The volume per atom was to come to 22.249 Å³, within 0.700 Å³, for one of 15 crystals of space group I-42d. The candidates were calculated singly with HSE06 in the unnamed plane-wave code. For all candidates the mean atomic mass was known in advance:

| candidate | mean atomic mass (u) |
|---|---|
| CdGeAs2 | 83.7 |
| AlAgSe2 | 73.2 |
| ZnGeSb2 | 95.4 |
| GaAuS2 | 82.7 |
| BeGeN2 | 27.4 |
| SnO2 | 50.2 |
| MgHgTe2 | 120.0 |
| AlAuSe2 | 95.5 |
| CuBSe2 | 58.1 |
| InCuSe2 | 84.1 |
| AgGaS2 | 60.4 |
| In2GeTe | 107.5 |
| GaAlSb2 | 85.1 |
| GeO2 | 34.9 |
| SiO2 | 20.0 |

For crystals of space group I-42d, a higher mean atomic mass had mostly gone with a larger volume per atom in earlier results, and this was used to decide which candidate to try. GaAlSb2 came first and gave a volume per atom of 29.149 Å³. Too high, so the search moved to a lower mean atomic mass, choosing CuBSe2 at 58.1 u. It gave 16.973 Å³. By a straight line through the last two points, the target lay at a mean atomic mass of about 69.8 u. Among the remaining candidates AlAgSe2 was nearest (73.2 u) and gave 24.801 Å³. From the last two results, a linear estimate placed the target near a mean atomic mass of 68.3 u. The candidate closest to this, AgGaS2 with 60.4 u, gave 21.771 Å³. That result was within the tolerance, and the search among the crystals ended with this one.